This search goes through 10 crystals of space group I4mm one at a time, calculating the net spin moment per atom with PBEsol in SIESTA, until one reaches 1.2 μB within 0.1 μB.

The table below gives the density of states near the Fermi level of every candidate, taken from earlier calculations.

| candidate | DOS within 0.2 eV of the Fermi level (states/eV per atom) |
|---|---|
| ScInNiO4 | 0.3 |
| CoNiPt | 1.1 |
| CoNiPd | 1.3 |
| Hf2Ti2CrN5 | 0.4 |
| LuScNiO4 | 0.2 |
| FeCoPt | 1.1 |
| LaScNiO4 | 0.2 |
| CsFe2SiAs | 0.8 |
| AlCoRu | 0.8 |
| MnCoNi | 1.5 |

The choice is steered by earlier results for crystals of space group I4mm, in which density of states near the Fermi level and net spin moment per atom mostly rise together, a higher density of states near the Fermi level going with a larger net spin moment per atom.

The first candidate is Hf2Ti2CrN5, and its net spin moment per atom comes out as 0.2 μB.

Below target, hence a candidate with a higher density of states near the Fermi level: CoNiPt, with 1.1 states/eV per atom, giving 0.9 μB.

The last two results, joined by a straight line, point to a density of states near the Fermi level of about 1.4 states/eV per atom. Running CoNiPd (1.3 states/eV per atom), the nearest remaining, gives 0.9 μB.

The value falls short, so we pick MnCoNi, with a higher density of states near the Fermi level of 1.5 states/eV per atom. Result: 1.4 μB.

No match found over four runs. The search rule, taken with the results to date, points to a density of states near the Fermi level between 1.3 states/eV per atom and 1.5 states/eV per atom for the crystal we are after. None of the candidates not yet tried lies in that interval. The closest was MnCoNi, at 1.4 μB.